### Searching crystals of space group P3m1 that contain nitrogen for a target volume per atom

The runs below search 10 crystals of space group P3m1 that contain nitrogen for one with a volume per atom of 11.66 Å³, within 0.30 Å³. Candidates are taken in turn, and each is calculated with optB88-vdW in SIESTA. Before any calculation of the target property, the mean atomic mass of every candidate was already available, as listed below.

```
candidate  mean atomic mass (u)
SiPbN2                     65.8
GaIn3N4                    58.8
AlGa2N3                    34.7
MgGePN                     35.5
In3Sb2N                   100.3
V4CN3                      32.2
Ga3InB2N6                  35.8
InB5SbN5                   30.1
InBPN                      42.7
Al5InSbN5                  36.8
```

Since earlier results for crystals of space group P3m1 that contain nitrogen show that those with a higher mean atomic mass mostly also have a larger volume per atom, the mean atomic mass served as a guide in choosing the next candidate.

The first candidate is In3Sb2N, which gives 29.51 Å³.

That result is too high, so the next candidate is a crystal with a lower mean atomic mass: V4CN3, whose mean atomic mass is 32.2 u. It gives 11.01 Å³.

The last two results, joined by a straight line, point to a mean atomic mass of about 34.6 u. Since AlGa2N3 comes nearest among those left, with 34.7 u, it is calculated next and gives 11.49 Å³.

That result matches the target of 11.66 Å³, so this crystal is the one that was sought.